The minimum direct gap of Si (diamond) should come to 1.25 eV, within 0.01 eV. The question is which shear strain between [001] and [110] achieves this, and SCC-DFTB calculations in DFTB+ settle it. The calculations could be run only at 0, +1.5, +3 and +4.5 %.

At +1.5 %, the first calculation yields 1.21 eV.

The result lies below the target. A second run, at +4.5 %, is needed to find the direction. It yields 1.00 eV.

The change went the wrong way. The next run reverses course to 0 %. It returns 1.27 eV.

The search ends without a match. Settings 0 % and +1.5 % are neighbours, and the target of 1.25 eV lies between their results. Neither result is within the tolerance, though. The closer of the two is 0 %, at 1.27 eV. A straight line between them would reach the target at about +0.5 %.